# Searching crystals of space group Cmcm for a wanted band gap

Of 11 crystals of space group Cmcm, I want the one whose band gap is 2.46 eV, within 0.10 eV. Calculations with revTPSS in VASP are done for one candidate at a time. Structural relaxation was done beforehand with PBEsol.

The candidates and their known mean atomic masses are:

| candidate | mean atomic mass (u) |
|---|---|
| Na2TeO4 | 33.94 |
| CsCu2I3 | 106.78 |
| Sb3N5 | 54.41 |
| ScZrHf2N | 101.43 |
| CsCu2Br3 | 83.29 |
| LaPd | 122.66 |
| ScHf3N | 118.89 |
| Na2SO4 | 20.29 |
| CsCu2Cl3 | 61.06 |
| ZrSi | 59.65 |
| Na2SeO4 | 26.99 |

Among crystals of space group Cmcm, the mean atomic mass and the band gap have mostly moved in opposite directions in earlier results: where the mean atomic mass is higher, the band gap is usually smaller. The search uses this as a guide.

The calculation for Sb3N5, the first candidate, gives 0.35 eV.

Too low, so I pick Na2SO4, whose mean atomic mass is lower at 20.29 u. Its result is 5.42 eV.

A linear estimate from the last two results gives a mean atomic mass of about 40.21 u. The closest remaining candidate is Na2TeO4 (33.94 u). Its result is 2.49 eV.

So this is the crystal that fits the target of 2.46 eV. The search ends after three runs.